The task is to find, among 11 crystals of space group I-42d, a crystal with a lattice parameter a of 6.38 Å to within 0.02 Å. Each candidate is calculated in turn with vdW-DF-C09 in SIESTA. The table below gives the known mean atomic mass of each candidate.

```
candidate,mean atomic mass (u)
CaGeN2,35.2
AlCuTe2,86.4
AlCuSe2,62.1
AgGaS2,60.4
CdGeAs2,83.7
GaCuSe2,72.8
GaCuTe2,97.1
GaAgTe2,108.2
CdGeP2,61.7
GaAgSe2,83.9
CaTiN2,29.0
```

Earlier results for crystals of space group I-42d show that those with a higher mean atomic mass mostly have a larger lattice parameter a, and this guided the choice of candidates.

1. The search starts with CaTiN2, for which the lattice parameter a is 5.44 Å.
2. This is too low, so a crystal with a higher mean atomic mass comes next: GaAgTe2, whose mean atomic mass is 108.2 u. It gives 6.37 Å.

This is the crystal that was sought, and the search ends here.